Target: a volume per atom of 26.697 Å³ for In5As2P3 (Cm), within 0.010 Å³. The setting to vary is the strain along [001] under uniaxial stress. All runs use r2SCAN in VASP. The search is limited to -1.5, -1, -0.5 and 0 %. Runs cannot be made at any other setting.

The opening run uses 0 %. It yields 26.803 Å³.

So far the result is too high. Since stretching a crystal usually gives it more volume, the search moves to -1 %. That run gives 26.656 Å³.

The last two runs define a straight line. It meets the target near -0.72 %. The run is made at -0.5 %, the nearest setting, and gives 26.729 Å³.

No setting meets the target. Its value, 26.697 Å³, falls between the results for -1 % and -0.5 %. These two settings are neighbours. Both miss by more than the tolerance. -0.5 % comes closest, with 26.729 Å³. Linear interpolation puts the target at about -0.72 %.